# Finding a crystal with a given electron affinity among films with (10-10) faces that contain antimony

The aim is to find a crystal among 8 films with (10-10) faces that contain antimony whose electron affinity is 3.75 eV, accurate to 0.01 eV. Candidates are run one at a time with PBE in VASP 6.6.1. The mean nearest-neighbour distance of each candidate is already known from earlier calculations and is listed below.

```
candidate             crystal structure                    film  mean nearest-neighbour distance (Å)
Al3Ga2InSb6(10-10)                 P31m                  13.3 Å                               2.6896
InSb(10-10)                    wurtzite                   4.1 Å                               2.8527
In2SbAs(10-10)                        –  8 Å, Sb at the surface                               2.7080
Na3Sb(10-10)                   P6_3/mmc                   4.6 Å                               2.8692
AlSb(10-10)                    wurtzite                  11.4 Å                               2.6658
GaSb(10-10)                    wurtzite                  11.4 Å                               2.6608
LiZnSb(10-10)                    P6_3mc                   7.7 Å                               2.6090
Al3Ga3Sb3As2P(10-10)               P31m                   6.3 Å                               2.4985
```

Earlier results for films with (10-10) faces that contain antimony show that those with a larger mean nearest-neighbour distance mostly have a smaller electron affinity, which guides the choice. The first candidate is In2SbAs(10-10), and its electron affinity comes out as 3.98 eV. Since the value is too high, a crystal with a larger mean nearest-neighbour distance comes next. That is InSb(10-10), at 2.8527 Å, and it yields 3.75 eV. This crystal is the one sought, which ends the search after two runs.